Using LDA in VASP 6.6.1, we calculate the lattice parameter b of 11 crystals of space group Pm that contain boron one by one until we find a lattice parameter b of 4.09 Å within 0.05 Å. As a guide we use the mean atomic mass, known for all candidates and listed below.

| candidate | mean atomic mass (u) |
|---|---|
| AlBN2 | 16.45 |
| Al2InBSb4 | 83.33 |
| Mn2Fe5NiB4 | 40.92 |
| B2AsP | 31.88 |
| In7BAs2P6 | 71.89 |
| MnFe2NiB4 | 33.57 |
| Fe2CoNiB4 | 34.07 |
| B2AsN | 27.64 |
| Mn2Fe5PtB4 | 52.29 |
| FeCoNi2B4 | 34.43 |
| Al2InBAs4 | 59.91 |

For crystals of space group Pm that contain boron, earlier results suggest a simple rule: a higher mean atomic mass usually means a larger lattice parameter b. We let this rule steer the search.

We start with Fe2CoNiB4 and obtain 3.01 Å. With the value too low, the next choice is In7BAs2P6, which has a higher mean atomic mass of 71.89 u and gives 4.05 Å. This crystal matches the target of 4.09 Å, and the search ends after two runs.